Finding the share of W replaced by Mo that gives WO3 (P6/mmm) the wanted band gap

We searched for the share of W replaced by Mo that brings the band gap of WO3 (P6/mmm) to 0.25 eV within 0.01 eV, calculating each setting with r2SCAN in VASP 6.6.1. The available runs are restricted to 0, 33.3, 66.7 and 100 %, and intermediate settings were not computed.

The search began at 33.3 %, where the value is 0.55 eV. Since the value is too high and one run cannot tell which way to go, we checked 66.7 % as well and found 0.25 eV. That is close enough to the target, 0.25 eV, and the search stops here after two runs.